The pressure required for a target Fermi velocity in Ti (P6/mmm)

To locate the pressure that brings the Fermi velocity of Ti (P6/mmm) to 2.20 ×10⁵ m/s (tolerance 0.02 ×10⁵ m/s), we carried out a series of PBE calculations with VASP 6.6.1. Calculations are available only at the following settings: 0, 3, 6 and 12 GPa.

The first setting, 0 GPa, gives a value of 2.15 ×10⁵ m/s.

The first run used the extreme setting and returned a value that was too low. This left settings on a single side of it, of which 3 GPa was tried next. The result was 2.23 ×10⁵ m/s. Neither 0 GPa nor 3 GPa, although adjacent and bracketing the target of 2.20 ×10⁵ m/s, yields a result within the tolerance. The closest is obtained with 3 GPa, at 2.23 ×10⁵ m/s. A linear estimate between the two results gives about 1.9 GPa for the point at which the target would be met.